### Selection from crystals of space group I-4m2 on the basis of mean nearest-neighbour distance

Among 11 crystals of space group I-4m2, the one with a mean nearest-neighbour distance of 2.04 Å, within 0.04 Å, was sought. The mean nearest-neighbour distance was calculated for one candidate at a time at the SevenNet-l3i5 level with SevenNet.

The mean atomic mass of each candidate, which is already known, is listed in the following table.

```
candidate	mean atomic mass (u)
AlGa4As4P	63.65
HfVO4	48.90
Ga2InN3	49.38
WMoGe	117.47
SiGe5	65.21
Zn5TeSe4	77.04
TaAlSi2O8	32.67
CdHg2Te2Se	141.29
Zr2HfTiN4	58.10
LaTaSi2O8	42.00
Sc2SnTe4	102.72
```

Candidates were selected with the help of earlier results for crystals of space group I-4m2, which show that a higher mean atomic mass mostly coincides with a larger mean nearest-neighbour distance.

The search was started with SiGe5, giving 2.46 Å. A crystal with a lower mean atomic mass was required, since the result was too high. For TaAlSi2O8, with 32.67 u, the calculation yielded 1.70 Å. A straight line through the last two results put the target at a mean atomic mass of about 47.23 u. Of the candidates left, HfVO4 came nearest, at 48.90 u, and gave 1.99 Å. According to a linear estimate, the target corresponded to a mean atomic mass of about 51.70 u. The next candidate was Ga2InN3 (49.38 u), which gave 2.02 Å. Since this result lies within the tolerance, the search was concluded with this crystal.